The exercise asked at which biaxial strain in the (001) plane the density of Ga4SbAs2P (P-42m) reached 5.041 g/cm³, within 0.008 g/cm³. Calculations with PET-OMAD-S in UPET were used to answer it. The available settings were 0, +1, +2 and +3 %, and no calculations were made between or beyond them.

A first run was made at 0 %. It gave 5.162 g/cm³. At this stage the value was too high. It is known that stretching a crystal usually lowers its density. The search therefore continued with +1 %, and the result was 5.109 g/cm³. According to a straight line through the two latest points, the target lay near +2.3 %. A run at +2 %, as close to this as possible, gave 5.061 g/cm³. That step moved in the right direction but fell short, so we went on to +3 % and obtained 5.019 g/cm³. The search stopped at the neighbouring settings +2 % and +3 %. Their results enclosed the target of 5.041 g/cm³, yet neither came within the tolerance. Of the two, +2 % came closer, giving 5.061 g/cm³. Interpolating in a straight line gave an estimate of about +2.5 %.